**Setting the strain normal to the plane of WMoB4 (R-3m) through the biaxial strain in the (10-10) plane**

Here is the question. At which biaxial strain in the (10-10) plane does the strain normal to the plane of WMoB4 (R-3m) reach −0.45 %, within 0.09 %? We answer it with PET-OMAD-S calculations in UPET. There are runs at -1.5, -0.75, +0.75 and +1.5 %. Those are the only settings we can use.

The search begins at +1.5 %, which gives −0.84 %. Right now we are too low. From physics, a crystal that is stretched in a plane usually gets thinner across it. So the next run should use −0.75 %. That run gives 0.43 %. From a straight line through the last two runs, the target sits at roughly +0.81 %. Running at +0.75 %, the closest option, gives −0.43 %. This is close enough to −0.45 %. We are done, after three runs.